## Finding the biaxial strain in the (0001) plane that gives Pb5Te2Se3 (R-3m) a chosen band gap

For Pb5Te2Se3 (R-3m), we search for the biaxial strain in the (0001) plane that brings the band gap to 1.55 eV, accepting any result within 0.02 eV. All runs use r2SCAN0 in VASP 6.6.1. The atomic positions and cell shapes had already been relaxed with r2SCAN, not with the method used for these calculations. Runs are available at -2.4, -1.6, -0.8 and 0 % and at no other settings.

Starting at 0 %, we get a result of 1.66 eV. With the first run at a limit of the range and its value too high, the remaining choices all lie on one side. The run at −1.6 % yields 1.40 eV. A straight line through the last two runs reaches the target at about −0.68 %. The nearest available setting is −0.8 %, which gives 1.55 eV. That is within the tolerance, and the search stops here, after three runs in total.